We next determine the biaxial strain in the (0001) plane that gives ZrMoN2 (R-3m) a mean nearest-neighbour distance of 2.2002 Å, within 0.0010 Å, through a series of PBEsol calculations in VASP. Runs are available at -1.5, -0.75, 0, +0.75 and +1.5 % and at no other settings.

A first run at 0 % returns 2.2029 Å.

The value so far is too high. Since stretching a crystal usually moves its atoms apart, the next run moved to -0.75 %, which gave 2.1971 Å.

None of the settings gives a result within the tolerance. The target, 2.2002 Å, falls between the results for -0.75 % and 0 %, which sit next to each other in the list. Of these, 0 % comes closer, with 2.2029 Å, while a straight-line estimate between the two gives about -0.35 %.